**Search over biaxial strain in the (0001) plane for a chosen minimum direct gap of GaSe (P6_3/mmc)**

This search sought the biaxial strain in the (0001) plane giving GaSe (P6_3/mmc) a minimum direct gap of 1.57 eV, within 0.03 eV. All runs used r2SCAN with GPAW 26.7.0. All structures were taken from prior relaxations with PBE+D3(BJ). Runs were possible only at -0.8, 0, +0.8 and +1.6 %.

Run 1 was made at +0.8 % and gave 1.16 eV. The value was below the target. With a single run the direction was unknown, so a second run followed at +1.6 %, giving 0.97 eV.

A straight line through the last two runs reached the target at about -0.93 %. The nearest available setting, -0.8 %, gave 1.56 eV. That met the target of 1.57 eV within the tolerance, which closed the search.